Which of 15 crystals that contain rhodium has a Drude plasma energy of 2.96 eV, within 0.10 eV? The candidates are calculated one by one with PBEsol in the unnamed plane-wave code.

The table below gives, for each candidate, the Fermi velocity from earlier calculations.

```
candidate,structure,mean Fermi velocity (×10⁵ m/s)
Rh2P,antifluorite,8.9
AlCuRh2,Pmm2,4.5
NbRh,NiAs type,4.3
NbCo2Rh,P4/mmm,3.2
TaAlCoRh,P4mm,4.3
AgRh2Ru,P3m1,3.0
PtRhMo2,Pmm2,5.3
RhSn,NiAs type,7.8
PdRh2,Immm,3.2
NbNi2Rh,P4/mmm,2.4
RhRu2,CdI2 type,5.5
NbAlRhMo,P4mm,2.8
NiRhRu2,P3m1,3.4
NbPtRh2,P4/mmm,3.8
RhRu,P3m1,4.7
```

The choice is guided by earlier results for crystals that contain rhodium, in which those with a higher Fermi velocity mostly also have a higher Drude plasma energy.

The search begins with TaAlCoRh, which gives 5.31 eV.

Since the value is too high, a candidate with a lower Fermi velocity follows, namely NbNi2Rh with 2.4 ×10⁵ m/s. The calculation gives 2.94 eV.

The result matches the target of 2.96 eV, so this is the crystal that was looked for.